This search seeks the thickness of a film with (11-20) faces at which the mean nearest-neighbour distance of PdPtTe2 (P-3m1) equals 2.6640 Å within 0.0020 Å, computed with PET-OMAD-S in UPET. The accessible settings are restricted to 4.2, 6.3, 8.4 and 10.5 Å.

The run at 4.2 Å returns 2.6534 Å. An end setting was tried first, and its result fell below the target. Settings on one side are left, so 8.4 Å is run next, yielding 2.6848 Å.

The target lies between the results at 4.2 Å and 8.4 Å, so 6.3 Å is tried next. It gives 2.6646 Å. This meets the target of 2.6640 Å within tolerance, ending the search after three runs.

All runs described above are listed below in the order performed.

```
thickness (Å)  mean nearest-neighbour distance (Å)
4.2                                         2.6534
8.4                                         2.6848
6.3                                         2.6646
```